### Finding a crystal with a chosen transverse speed of sound among crystals that contain vanadium

This section searches 10 crystals that contain vanadium for a transverse speed of sound of 4.8 km/s, with a tolerance of 0.1 km/s. The transverse speed of sound is calculated for each candidate in turn, with PET-OMat-S in UPET.

Earlier calculations give the volume per atom of each candidate, as listed below.

```
candidate  structure  volume per atom (Å³)
VNiCu           Imm2                  11.8
V8Pt          I4/mmm                  13.6
Zr2NbVO8        Cmm2                  12.4
Ta2VO6          Cmmm                  12.0
NbVC            P3m1                  12.6
VCu3Se3S         R3m                  21.6
VSnPbC          P3m1                  21.4
V3CrO8          C2/m                  10.3
Nb3V3Fe2         R3m                  14.4
V3CN2           C2/m                   8.9
```

Among crystals that contain vanadium, a larger volume per atom has mostly gone with a lower transverse speed of sound in earlier results, and the search uses this as a guide.

The search starts with NbVC, whose transverse speed of sound comes out as 3.3 km/s. To bring the value up, a crystal with a smaller volume per atom is chosen: V3CN2, at 8.9 Å³. It gives 5.2 km/s. By a linear estimate from the last two results, the target lies near a volume per atom of 9.7 Å³. The closest remaining candidate is V3CrO8 (10.3 Å³), which gives 4.8 km/s. This crystal is the one that was looked for, so the search ends after three runs.